To find the pressure at which the density of ZnPbTe2 (I4/mcm) is 7.89 g/cm³, within 0.06 g/cm³, I ran a series of calculations with PBE in Quantum ESPRESSO. I should add that I can only run the calculations at 0, 2, 4 and 8 GPa and at nothing in between.

The first run, at 0 GPa, gave 7.59 g/cm³. Since the value was too low and pressure raises the density, the sensible next step was 2 GPa. It gave 7.93 g/cm³. Since this lies within the tolerance, the search was complete after two runs. Interpolating between the runs, exactly 7.89 g/cm³ would be reached at about 1.76 GPa.